**Looking for a target in-plane Young's modulus among single layers**

The question here is which of 11 single layers has an in-plane Young's modulus of 68 N/m, within 3 N/m. We calculate the in-plane Young's modulus for one candidate at a time with RPBE in SIESTA. The table below lists the mean nearest-neighbour distance for each candidate, as found in earlier calculations.

| candidate | mean nearest-neighbour distance (Å) |
|---|---|
| BSb | 2.1792 |
| BN | 1.4608 |
| ZrSe2 | 2.7349 |
| HfSe2 | 2.7167 |
| MoTe2 | 2.7799 |
| BAs | 1.9847 |
| PtSe2 | 2.5732 |
| MoS2 | 2.4331 |
| TiSe2 | 2.6091 |
| MoSe2 | 2.5858 |
| BP | 1.8822 |

For single layers, earlier results suggest that the mean nearest-neighbour distance and the in-plane Young's modulus tend to move in opposite directions: a larger mean nearest-neighbour distance mostly means a lower in-plane Young's modulus. That guides which candidate to try.

We start with BP, which gives 131 N/m.

The result is above the target, so we move to a larger mean nearest-neighbour distance and try MoS2, at 2.4331 Å. It gives 119 N/m.

That is too high, so we pick a crystal with a larger mean nearest-neighbour distance next: ZrSe2, whose mean nearest-neighbour distance is 2.7349 Å. It gives 62 N/m.

From the last two results, a straight line suggests a mean nearest-neighbour distance of about 2.7031 Å. Among the remaining crystals, HfSe2 with 2.7167 Å is closest. It gives 67 N/m.

This is close enough to the target of 68 N/m, so the search ends with this crystal after four runs.